In this example we search among 9 point defects in crystals that contain arsenic. The goal is a change in volume per atom of 10.14 %, within 0.10 %. We run r2SCAN calculations in VASP, one candidate after another.

Before we start, let us look at what is known. Earlier calculations provide the distance to the site's neighbours of each candidate. The table lists them.

\begin{tabular}{lrrr}
\hline
candidate & crystal structure & defect & mean distance to neighbours (Å) \\
\hline
SrCu2As2 & I4/mmm & Li-doped, cell of 25 atoms & 2.53 \\
Al4As3P & Pmm2 & 25\% Pb & 2.80 \\
AlIn5As2P4 & P3m1 & Te-doped, cell of 48 atoms & 2.86 \\
AlInAs2 & I-42d & 25\% Pb & 2.80 \\
AlGa4As5 & R3m & Fe-doped, cell of 30 atoms & 2.43 \\
Al2In3Sb3As2 & R3m & 11.1\% Sn & 2.74 \\
In3AsP2 & Cm & 16.7\% Ru & 2.32 \\
Al4In4AsP7 & P2 & Sn-doped, cell of 32 atoms & 2.68 \\
V6SiAs & Pm-3 & Ge-doped, cell of 32 atoms & 2.64 \\
\hline
\end{tabular}

Earlier results for point defects in crystals that contain arsenic show a trend. Those with a larger distance to the site's neighbours mostly have a larger change in volume per atom. We use this to guide our choice.

The search starts at In3AsP2 with 16.7% Ru. There the change in volume per atom is −5.68 %. The result is below what we want. We turn to Al4As3P with 25% Pb, which has a larger distance to the site's neighbours of 2.80 Å. Its calculation gives 10.13 %. That is a match. The crystal meets the target of 10.14 %, and the search ends after two runs.